# A search by surface energy among films that contain gallium

Calculations with PBE in Quantum ESPRESSO 7.5, one candidate at a time, should find which of 12 films that contain gallium has a surface energy of 0.5 J/m² within 0.1 J/m². We know the mean nearest-neighbour distance of each candidate from earlier calculations, and the table shows these values.

```
candidate,crystal structure,film,mean nearest-neighbour distance (Å)
Ga2PN(11-20),P3m1,3.6 Å,1.9614
Ga5AsP4(100),Imm2,5.9 Å,2.3742
Ga2AsP(110),Pmc2_1,10.3 Å,2.3762
AlGaSbAs(11-20),P3m1,8.4 Å,2.5324
Ga2BiP(11-20),R3m,4.2 Å,2.4352
ScGaN2(10-10),R-3m,3.6 Å,1.9667
GaSe(10-10),NiAs type,13.3 Å,2.7107
HfGaNi2As(100),I4mm,3.8 Å,2.3065
GaInN2(010),Pmc2_1,11.8 Å,2.0007
Ga2O3(0001),R-3c,4.5 Å,1.8452
MnGaNiAg(110),P4mm,4.0 Å,2.5298
GaInSe2(110),P4/mmm,5.8 Å,2.7634
```

The choice follows a trend from earlier results for films that contain gallium: those with a larger mean nearest-neighbour distance mostly have a lower surface energy.

The search starts with Ga5AsP4(100), whose surface energy comes out as 0.8 J/m². A larger mean nearest-neighbour distance should bring the value down, so we try MnGaNiAg(110) (2.5298 Å) and find 1.1 J/m². Here the rule of thumb fails: MnGaNiAg(110) moves away from the target, which shows that the mean nearest-neighbour distance is only part of the picture. A larger mean nearest-neighbour distance should bring the value down, so we try GaInSe2(110) (2.7634 Å) and find 0.1 J/m². From a straight line through the last two results, the target corresponds to a mean nearest-neighbour distance of about 2.6700 Å. Of the crystals left, GaSe(10-10) (2.7107 Å) fits best and returns 0.3 J/m². Since the value is too low, we choose AlGaSbAs(11-20), with a smaller mean nearest-neighbour distance of 2.5324 Å. The calculation gives 0.4 J/m². This value meets the target of 0.5 J/m², so the search has found its crystal.